Which of 10 crystals with the wurtzite structure comes to an elastic constant C11 of 360 GPa, within 10 GPa, was determined through successive GFN1-xTB calculations in tblite, one candidate per run. The volume per atom of each candidate is known from earlier calculations and is listed in the following table.

| candidate | volume per atom (Å³) |
|---|---|
| BeTe | 21.418 |
| BAs | 13.065 |
| AlP | 21.506 |
| BP | 11.982 |
| SiGe | 23.157 |
| BN | 5.907 |
| CuCl | 20.915 |
| GeC | 12.431 |
| BeSe | 17.039 |
| CuI | 29.722 |

In earlier results for crystals with the wurtzite structure, the elastic constant C11 mostly falls as the volume per atom rises, and this relation guided which candidate came next.

1. For AlP, the first crystal calculated, the elastic constant C11 is 122 GPa.
2. The value being too low, the search turns to BAs, which has a smaller volume per atom (13.065 Å³). Its calculated value is 349 GPa.
3. A straight line through the last two results puts the target at a volume per atom of about 12.656 Å³. Of the remaining candidates, GeC comes closest with 12.431 Å³, and it gives 317 GPa.
4. The value for GeC departs from the expected trend, and the volume per atom is therefore not all that counts. Since the value falls short of the target, the next candidate is BP, whose volume per atom is smaller at 11.982 Å³. Its result is 361 GPa.

Its result meets the target of 360 GPa within the tolerance, which identifies it as the crystal sought.